Finding a crystal with a target band gap among crystals that contain gallium

Among 10 crystals that contain gallium, we search for one with a band gap of 5.298 eV, within 0.200 eV, calculating each candidate in turn with HSE06 in VASP. The following table gives the known mean atomic mass of each candidate.

| candidate | structure | mean atomic mass (u) |
|---|---|---|
| AlGa3In6P10 | C2 | 61.74 |
| Al5Ga2InSb4As4 | P1 | 73.49 |
| AlGaIn3P5 | C222_1 | 59.60 |
| GaCdAsSe | R3m | 84.01 |
| Ga2PN | Cm | 46.11 |
| BaGa2O4 | P6_322 | 48.68 |
| GaSb | wurtzite | 95.74 |
| GaHgSbS | R3m | 106.03 |
| Zn2GaAgS4 | I-42m | 54.57 |
| AlGa3O6 | R3 | 33.21 |

Among crystals that contain gallium, a higher mean atomic mass mostly goes with a smaller band gap, according to earlier results. The search uses this to pick its next candidate. The search starts with Al5Ga2InSb4As4. Its band gap is 0.672 eV. To raise the value, we try Ga2PN, with a mean atomic mass of 46.11 u, which is lower. It returns 1.148 eV. Since the value lies below the target, we choose AlGa3O6 for its lower mean atomic mass, 33.21 u. Its result is 5.264 eV. This crystal fits the target, and the search finishes after three runs.